Using VASP and r2SCAN, a series of runs was performed on BaSrO2 (P-6m2) to locate the share of Sr replaced by Ca at which its lattice parameter a equals 3.54 Å within 0.01 Å. The available settings are limited to 0, 33.3, 66.7 and 100 %.

A first calculation at 66.7 % gives a value of 3.59 Å. As the value exceeds the target and the direction is not yet known, the next run is placed at 0 %. It gives 3.67 Å. Reversing direction to 100 % gives 3.54 Å, as the previous step had led away from the target. The result is within the tolerance, so no further runs are needed. The search required three runs in total.